At which strain along [1-100] under uniaxial stress does NbS (NiAs type) reach a density of 6.78 g/cm³, within 0.01 g/cm³? We settle this with HSE12 calculations done in the unnamed plane-wave code. The calculations can be done at -3, -1.5, 0, +1.5 and +3 % and at no other settings.

Our first calculation was done at -1.5 %. It gives 6.86 g/cm³.
Our current value was too high. Physics helps here: stretching a crystal usually lowers its density. That fixes the side of the next setting, +1.5 %, and the run there gave 6.78 g/cm³.
This lies close enough to the target value of 6.78 g/cm³, so no further runs are needed.